## Adjusting the pressure to set the lattice parameter c of ZnAg2SnS4 (I-4)

For ZnAg2SnS4 (I-4), we search for the pressure that brings the lattice parameter c to 10.61 Å within 0.03 Å. Each run is a PET-OMAD-S calculation in UPET 0.3.1. The choice is limited to 0, 2, 4 and 8 GPa. Runs at other settings are not possible.

The first run, at 0 GPa, gives 10.88 Å.

The result so far is too high, and pressure usually shortens the lattice parameters. On that basis the search continues with 2 GPa, which returns 10.73 Å.

From the last two runs, a linear estimate gives about 3.6 GPa. At 4 GPa, the nearest available setting, the result is 10.59 Å.

Since this is within the tolerance, we stop here.